## The mean nearest-neighbour distance of crystals that contain iron: a screening for a target value

Out of 10 crystals that contain iron, one is sought whose mean nearest-neighbour distance equals 2.83 Å within 0.02 Å. The mean nearest-neighbour distance is computed candidate by candidate with PBEsol in VASP.

The following table gives the known mean atomic mass of each candidate.

\begin{tabular}{lrr}
\hline
candidate & structure & mean atomic mass (u) \\
\hline
AlFe3 & Fm-3m & 48.63 \\
FeCoPtRh & Pmmm & 103.19 \\
FeNiB8 & C2/m & 20.10 \\
FeAu3 & Cu3Au type & 161.69 \\
NaInFe4O8 & F-43m & 34.94 \\
Lu2Fe3Ru3Si4 & P2/m & 77.75 \\
Fe3Co2Cu7 & P-4m2 & 60.85 \\
FeMoBiP & P3m1 & 97.94 \\
Fe3Co4Pt & Cmmm & 74.79 \\
FeCoRuSi & F-43m & 60.98 \\
\hline
\end{tabular}

In crystals that contain iron, the mean nearest-neighbour distance has mostly increased with the mean atomic mass in earlier results. The search relies on this tendency when choosing candidates.

1. For the first candidate, AlFe3, the mean nearest-neighbour distance is 2.45 Å.
2. The value falls short of the target, so the search moves to a higher mean atomic mass. The next candidate, FeMoBiP, has 97.94 u. It yields 2.42 Å.
3. With FeMoBiP, the value moved away from the target instead of toward it. The mean atomic mass does not account for everything. The search is continued. Since the result is too low, a candidate with a higher mean atomic mass is chosen. FeAu3 has a mean atomic mass of 161.69 u and gives 2.83 Å.

This crystal is therefore the one sought, and the search ends.